Determination of the strain along [001] under uniaxial stress at which Hf2Ni2Sn (P4/mbm) attains a specified uniaxial stress

At which strain along [001] under uniaxial stress does the uniaxial stress of Hf2Ni2Sn (P4/mbm) come to −1.2 GPa, to within 0.1 GPa? This is answered here by PBE calculations using VASP. No settings other than -1, -0.5, +0.5 and +1 % are available for runs.

The search is begun at +1 %, where 1.1 GPa is found. So far the value is too high. It is known that more stretching needs more tensile stress, and the search is therefore moved to −0.5 %, where −0.6 GPa results. On a straight line through the last two results the target lies near −1.03 %. This is approximated by −1 %, which gives −1.2 GPa. Agreement with the target within the tolerance is reached, and the search is closed, three runs having been made.